Calculations with PBE+D3(BJ) in VASP are used to find the biaxial strain in the (0001) plane at which the maximum zone-centre phonon frequency without LO shift of SnS2 (CdI2 type) matches 326.5 cm⁻¹, with a tolerance of 2.0 cm⁻¹. Runs were possible at -2.4, -1.2, 0, +1.2 and +2.4 % only, and the discussion below is confined to these settings.

Beginning at -1.2 %, the first run returns 343.4 cm⁻¹. This value is above the target, and a single run does not reveal in which direction the setting should change. A second calculation is therefore made at 0 %, giving 334.7 cm⁻¹. A linear estimate based on the last two runs places the target near +1.1 %. The closest setting that can be used is +1.2 %, and there the result is 325.6 cm⁻¹. The deviation from the target is within the tolerance. The search is accordingly complete after three runs.